# The volume per atom of MgF2 (rutile) as a function of biaxial strain in the (001) plane

At which biaxial strain in the (001) plane does the volume per atom of MgF2 (rutile) reach 11.61 Å³, within 0.03 Å³? Calculations with SevenNet-0 in SevenNet are used to answer this. Calculations are available at -2, -1, 0, +1 and +2 % and at no other settings.

The search opens with a run at +1 %, which gives 11.45 Å³.

The value so far is too low. Since stretching a crystal usually gives it more volume, the next setting is +2 %, which gives 11.61 Å³. The target of 11.61 Å³ is thereby met within the tolerance, after two runs in all.